### Finding a crystal with a set density of states near the Fermi level among films that contain vanadium

Which of 15 films that contain vanadium has a density of states near the Fermi level of 0.91 states/eV per atom, within 0.03 states/eV per atom? The search answers this by calculating one candidate at a time with PBEsol in Quantum ESPRESSO.

The following table gives the mean nearest-neighbour distance of each candidate. The values come from earlier calculations.

```
candidate      crystal structure   film  mean nearest-neighbour distance (Å)
Sc2V(11-20)                P-6m2  9.4 Å                                 2.77
Ta2VN3(10-11)              P-62m  7.2 Å                                 1.95
Zr2VCN2(010)                Imm2  4.5 Å                                 2.10
Ti2VCN2(010)                Immm  8.3 Å                                 2.00
VMoC2(10-10)                R-3m  5.2 Å                                 1.94
VMoN2(11-20)               P-6m2  4.2 Å                                 1.90
VSi2(0001)                P6_222  8.5 Å                                 2.46
V2SiC(11-20)                R-3m  8.6 Å                                 2.11
VO2(001)                  rutile  4.2 Å                                 1.80
NbVO4(100)                 I-4m2  3.9 Å                                 1.86
VN(11-20)                WC type  6.8 Å                                 1.97
VAlO3(0001)                  R-3  9.1 Å                                 1.87
V2C(10-10)             CdI2 type  9.9 Å                                 1.98
NbVC(11-20)                 P3m1  4.5 Å                                 2.01
VPt2(010)                   Immm  9.4 Å                                 2.62
```

For films that contain vanadium, earlier results link mean nearest-neighbour distance and density of states near the Fermi level. A higher value of one mostly comes with a higher value of the other. The choice of candidates follows this.

The first run is for V2C(10-10). It gives 0.85 states/eV per atom.

The target is higher than this. A larger mean nearest-neighbour distance is needed. NbVC(11-20), with 2.01 Å, yields 0.89 states/eV per atom.

The target of 0.91 states/eV per atom is reached within the tolerance. This crystal is the answer, found after two runs.